The task: find among 14 crystals that contain sulfur one whose volume per atom is 10.046 Å³, within 0.600 Å³. I worked through the candidates one at a time with PBEsol in Quantum ESPRESSO 7.5.

I started from the known mean atomic mass of each candidate:

```
candidate,mean atomic mass (u)
Zn2PHS5 (P-1),35.89
BPS3O (P1),25.66
PbS2 (I4/mcm),90.44
Hg3TeS2 (P3m1),132.25
RbLiS2 (P3m1),39.13
Mg2Zn3TeS4 (R3m),50.06
CdZnS2 (R3m),60.48
InBH4S (F-43m),23.10
Rb4CrS4 (P-43m),58.01
Mg2SiS4 (spinel),29.28
Al8SiCS2N4 (Amm2),23.51
CdHgS2 (R3m),94.28
Sc2GaInS6 (R3),46.68
CdS2 (Pa-3),58.84
```

In earlier results for crystals that contain sulfur, a higher mean atomic mass is mostly paired with a larger volume per atom. I used that pattern to decide which candidate to try. First up is CdZnS2, with a volume per atom of 21.884 Å³. Since the value is too high, I chose Al8SiCS2N4, with a mean atomic mass of 23.51 u, which is lower. The result is 13.762 Å³. The value is too high, so the next candidate has a lower mean atomic mass: InBH4S, at 23.10 u, giving 9.698 Å³. That meets the target of 10.046 Å³, so this crystal is the one.